# Searching crystals that contain zirconium for a target electronic permittivity

Among 10 crystals that contain zirconium, we look for an electronic permittivity of 5.280, with a tolerance of 0.070. The electronic permittivity is calculated with LDA in VASP 6.6.1, one crystal after another. The minimum direct gap of each candidate is known from previous calculations and is given in the table.

```
candidate,structure,minimum direct gap (eV)
ZrGe2SnO6,P4/mmm,1.7
SrZr2PbO6,Fm-3m,3.1
SrZr2PbO6,Pmm2,3.4
CaZrO3,P3m1,3.6
BaSrZrTiO6,Pmm2,2.5
ZrTiGe2O6,P4mm,2.3
BaNaZrTaO6,F-43m,2.6
Ba2ZrTiO6,P4mm,2.0
Sr2ZrPbO6,P4/mmm,2.4
ZrHf2TiO8,P-42m,3.4
```

For crystals that contain zirconium, earlier results suggest that as the minimum direct gap rises, the electronic permittivity tends to fall. That helps in choosing which candidate to try. The search begins with Ba2ZrTiO6. Its calculated electronic permittivity is 5.710. The result is above the target. Next is ZrTiGe2O6, with a larger minimum direct gap of 2.3 eV, which gives 6.521. The rule of thumb fails for ZrTiGe2O6, whose result lies further from the target. So the minimum direct gap is only part of the story, and we go on. We need a lower value, so we choose SrZr2PbO6 (Fm-3m) with its larger minimum direct gap of 3.1 eV. It gives 5.783. Linear estimation from the last two results points to a minimum direct gap of about 3.6 eV. Next is CaZrO3, closest at 3.6 eV, giving 4.671. That falls short. A crystal with a smaller minimum direct gap is next, namely SrZr2PbO6 (Pmm2) at 3.4 eV, giving 5.273. SrZr2PbO6 (Pmm2) gives 5.273, which meets the target. We needed five runs.